We look for the share of As replaced by Sb that brings the volume per atom of Al2AsP (Pm) to 23.63 Å³, allowing a deviation of 0.10 Å³. Each run uses PET-MAD-S 1.6 in UPET. Keep in mind that the crystal can be computed at 0, 33.3, 66.7 and 100 % only.

The first run, at 0 %, gives 21.69 Å³. Next comes 33.3 %, which gives 22.67 Å³. It is chosen because the first run, made at the extreme setting, gave a value that was too low, so only settings on the opposite side are left to try.

The linear estimate from the last two runs is about 66 %. The closest setting we can use is 66.7 %, and there the result is 23.67 Å³. No more runs are needed, since this result is within the tolerance of the target.